I want to find which of the 8 crystals of space group Immm reaches a longitudinal speed of sound of 6.292 km/s, within 0.100 km/s. To answer this I calculate one candidate at a time with PET-OMat-S in UPET 0.3.1.

The table below lists the mean nearest-neighbour distance of each candidate from earlier calculations.

```
candidate    mean nearest-neighbour distance (Å)
AlRu3                                      2.531
Hf3Ti3Cr2N8                                2.111
KNa2Cl3                                    2.867
Hf2TaC3                                    2.276
Zr2TiN3                                    2.219
TiVSi2                                     2.538
In5Fe6Pb                                   2.677
Ni4RuSi10                                  2.349
```

Earlier results for crystals of space group Immm show that those with a larger mean nearest-neighbour distance mostly have a lower longitudinal speed of sound. This relation guides the choice among the candidates.

The first candidate is In5Fe6Pb, with a longitudinal speed of sound of 3.876 km/s.

That is too low, so the next candidate should have a smaller mean nearest-neighbour distance. I chose Zr2TiN3, whose mean nearest-neighbour distance is 2.219 Å. It gives 7.882 km/s.

A straight line through the last two results puts the target at a mean nearest-neighbour distance of about 2.401 Å. Of the remaining candidates, Ni4RuSi10 comes nearest (2.349 Å), and it gives 6.563 km/s.

The value lies above the target, which points to a larger mean nearest-neighbour distance. The next candidate is AlRu3, with 2.531 Å, and it yields 6.301 km/s.

The result meets the target value 6.292 km/s, so this is the crystal I was looking for.